**Work function as a criterion for choosing among films that contain zinc**

The aim is to identify, among 13 films that contain zinc, a crystal with a work function within 0.020 eV of 4.526 eV. The work function is obtained with PBEsol in GPAW for a single candidate at a time.

The table below gives, for each candidate, the mean nearest-neighbour distance obtained in earlier calculations.

```
candidate        crystal structure                     film  mean nearest-neighbour distance (Å)
ZnCu(10-10)                   R-3m                    6.0 Å                                 2.49
Li4Zn3Al(111)                    –  14 Å, Al at the surface                                 2.59
VZn2BAs4(100)                  I-4                   13.4 Å                                 2.21
Ti2ZnSi(110)                  Pmmm                    8.9 Å                                 2.62
ZnRu2Si(110)                P4/mmm                    6.2 Å                                 2.49
Zn3HgPt2(001)                    –   7 Å, Hg at the surface                                 2.55
Ti2Zn(001)                  I4/mmm                   10.7 Å                                 2.70
ZnAlGa(0001)                  R-3m                   13.8 Å                                 2.55
ZnCu6(100)                    C2/m                   15.4 Å                                 2.51
ZnO(110)                 rock salt                    9.1 Å                                 2.04
TiZn(110)                CsCl type                   11.0 Å                                 2.68
ZnAu2Pd3(11-20)                  –   8 Å, Zn at the surface                                 2.63
V2ZnAl(110)                 P4/mmm                    5.5 Å                                 2.54
```

For films that contain zinc, previous results indicate that the work function is mostly smaller where the mean nearest-neighbour distance is larger. The choice of the next candidate is based on this trend. Starting with Li4Zn3Al(111), one obtains a work function of 4.269 eV. The value lies below the target. The search therefore turns to ZnCu(10-10), whose mean nearest-neighbour distance of 2.49 Å is smaller, and obtains 4.523 eV. The search thus ends with this crystal, whose value matches the target of 4.526 eV within the tolerance.